**Adjustment of the strain along [010] under uniaxial stress to reach a chosen mean nearest-neighbour distance for Zr2TiNiSi4 (Pm)**

Target: a mean nearest-neighbour distance of 2.493 Å for Zr2TiNiSi4 (Pm), within 0.001 Å. The setting varied is strain along [010] under uniaxial stress, and each run is carried out with PBE in the unnamed code. The workflow supports runs at the following settings only: -3, -2, -1 and 0 %.

The search begins with a run at -1 %. The result is 2.502 Å. Because stretching a crystal usually moves its atoms apart and the current value is too high, the workflow selects -2 % as the next setting. It returns 2.498 Å. A linear estimate from the last two results puts the target at roughly -3.3 %, so the next run is at -3 %. It gives 2.492 Å. The result is close enough to 2.493 Å, and the search stops here after three runs.

The table below lists every run described above, in the order in which it was carried out.

| strain (%) | mean nearest-neighbour distance (Å) |
|---|---|
| -1 | 2.502 |
| -2 | 2.498 |
| -3 | 2.492 |